# Tuning the volume per atom of ScAlN2 (P-4m2) through the biaxial strain in the (001) plane

The question was what biaxial strain in the (001) plane brings the volume per atom of ScAlN2 (P-4m2) to 12.590 Å³, give or take 0.010 Å³. I searched for the answer with PBE in VASP. I can't choose the setting freely. The runs can be done at -1, 0, +1 and +2 % and at no other values.

The first calculation was at −1 %. It came out at 12.486 Å³. The value so far was too low. Since stretching a crystal usually gives it more volume, I knew which side to go to, and the next run at +1 % gave 12.682 Å³. A linear estimate from the two latest runs gives about +0.1 %. The nearest available setting is 0 %, and there the result was 12.591 Å³. Close enough to the target, so I stopped here.

The table below collects the runs described above, in the order in which I made them.

```
strain (%)  volume per atom (Å³)
−1                        12.486
1                         12.682
0                         12.591
```